For CuRhO2 (R-3m), the task is to find the share of Rh replaced by In at which the Young's modulus equals 107.18 GPa to within 1.00 GPa. The runs below are PBEsol calculations done in VASP. The runs can only be made at the following settings: 0, 33.3, 66.7 and 100 %.

The first run, at 100 %, gives 100.85 GPa. The first run used a setting at one end of the range, and its value came out too low. Only settings on one side remain, so the next run uses 33.3 %. It gives 111.42 GPa. The last two runs define a straight line, which crosses the target at about 60 %. At 66.7 %, the nearest available setting, the result is 107.39 GPa. That is close enough to 107.18 GPa, and no further runs are needed.